Task: find the pressure at which the mean nearest-neighbour distance of HfPbSO2 (P4/mmm) reaches 2.279 Å, within 0.003 Å. Each run calculates the mean nearest-neighbour distance with rev-vdW-DF2 in CP2K. The available settings are 0, 5, 10 and 15 GPa. Runs at other settings are not possible.

The search starts at 0 GPa with a result of 2.327 Å. It is known that pressure usually brings the atoms closer together. As the value so far is too high, 10 GPa is chosen next and yields 2.277 Å.

The target is met at 10 GPa, with 2.277 Å. Interpolation between the runs puts an exact 2.279 Å at about 9.60 GPa.